# Screening of films that contain oxygen by electron affinity

Which of 10 films that contain oxygen has an electron affinity of 4.6 eV, within 0.1 eV? The electron affinity is calculated with PBE+rVV10L in VASP 6.6.1, one candidate at a time. Geometries: relaxed earlier with PBEsol. From earlier calculations, the band gap is available for every candidate. These values are tabulated below.

| candidate | crystal structure | film | band gap (eV) |
|---|---|---|---|
| Li2O(111) | – | 13 Å, Li at the surface | 2.866 |
| MgGeO3(0001) | R-3 | 9.2 Å | 3.763 |
| ZrGeO4(001) | I4_1/a | 7.9 Å | 3.834 |
| ZrHfO4(010) | Pc | 5.0 Å | 3.427 |
| MgZr2O5(001) | Cmcm | 15.6 Å | 3.716 |
| Ca2SnO4(100) | Pbam | 8.6 Å | 1.568 |
| CoSbO4(110) | Imma | 6.3 Å | 0.568 |
| LiInO2(100) | I4_1/amd | 8.7 Å | 1.915 |
| SiO2(001) | P4_32_12 | 8.8 Å | 3.530 |
| ZnO(10-10) | wurtzite | 5.6 Å | 1.266 |

For films that contain oxygen, a larger band gap has mostly been found together with a smaller electron affinity in earlier results. The next candidate was selected on this basis.

For MgZr2O5(001), taken first, the electron affinity is found to be 1.6 eV. This is too low, so a crystal with a smaller band gap is taken next: ZnO(10-10), with 1.266 eV. It gives 4.6 eV. With this result the search ends, since this crystal is the one being looked for.